At which thickness of a film with (100) faces does the minimum direct gap of Al2O3 (C2/m) come to 6.29 eV, within 0.01 eV? Calculations with HSE06@PBE in GPAW answer this. Before these calculations, all structures had been relaxed with PBEsol. Runs are available only at the following settings: 5.7, 11.5, 17.2 and 22.9 Å.

The search starts at 17.2 Å, which gives 6.34 eV. That is too high. One run does not show which way to go, so a second run follows at 11.5 Å. It gives 6.29 eV. This is close enough to 6.29 eV, so no further runs are needed.